### Screening of crystals of space group R3m by minimum direct gap

The task is to find which of 12 crystals of space group R3m has a minimum direct gap of 1.288 eV, within 0.070 eV. The minimum direct gap is calculated for one candidate at a time with PBEsol in VASP 6.6.1.

The candidates and their mean nearest-neighbour distance, as obtained in earlier calculations, are as follows.

```
candidate	mean nearest-neighbour distance (Å)
CdPb3Se3S	2.931
YGaN2	2.027
BaZnTeSe	2.925
Mg2Zn2CdS5	2.377
Al2In3P5	2.443
Mg3Al2O6	1.920
Rb2TeI3Cl3	2.919
MgCd4Te2Se3	2.666
Mg2Cd5S7	2.489
Mg3Cd2Te2Se3	2.644
AlBP2	2.076
GePb4Te4Se	3.076
```

The choice is guided by a trend seen in earlier results for crystals of space group R3m: where the mean nearest-neighbour distance is larger, the minimum direct gap is mostly smaller.

For GePb4Te4Se, the first candidate, the calculation gave 0.483 eV. Too low. Following the rule of thumb, Mg3Cd2Te2Se3 was chosen next for its smaller mean nearest-neighbour distance of 2.644 Å, and it gave 0.520 eV. The value lies below the target. The next calculation was for Mg2Zn2CdS5, which has a smaller mean nearest-neighbour distance (2.377 Å), and the result was 1.706 eV. The straight line through the two latest results met the target at a mean nearest-neighbour distance of about 2.471 Å, and Mg2Cd5S7, at 2.489 Å, was the nearest candidate left. It gave 1.329 eV. The result matches the target of 1.288 eV, so this is the crystal that was looked for. The search took four runs.